Calculations with PBE in GPAW were used to determine at which pressure the volume per atom of BaHfAl2O6 (R32) came to 10.47 Å³, within 0.04 Å³. Only the settings 0, 3, 6 and 12 GPa were available for the runs.

The first run, at 0 GPa, gave 11.19 Å³.
Because pressure lowers the volume per atom, and the value obtained so far was too high, the appropriate next setting was 3 GPa. It gave 10.99 Å³.
Drawing a straight line through the last two results placed the target near 10.8 GPa. The closest setting available was 12 GPa, and it gave 10.48 Å³.
The result lay within the tolerance of the target, so the search for 10.47 Å³ was complete after three runs.

All runs described above are listed below in the order in which they were carried out.

| pressure (GPa) | volume per atom (Å³) |
|---|---|
| 0 | 11.19 |
| 3 | 10.99 |
| 12 | 10.48 |